At which strain along [001] under uniaxial stress does the mean nearest-neighbour distance of RbNaS (P4/nmm) reach 2.9853 Å, within 0.0010 Å? I answer this with r2SCAN calculations in GPAW 26.7.0. The available settings are -1, -0.5, 0, +0.5 and +1 %. I cannot run the calculation at any other value.

I start at 0 %, which gives 2.9952 Å. So far the result has been too high. Stretching a crystal usually moves its atoms apart, which is why I chose −0.5 % for the next run. The result was 2.9901 Å. From the last two runs, a linear estimate gives roughly −0.97 %. I use −1 %, as close as the settings allow, and get 2.9851 Å. With that, the target is met and no further runs are needed.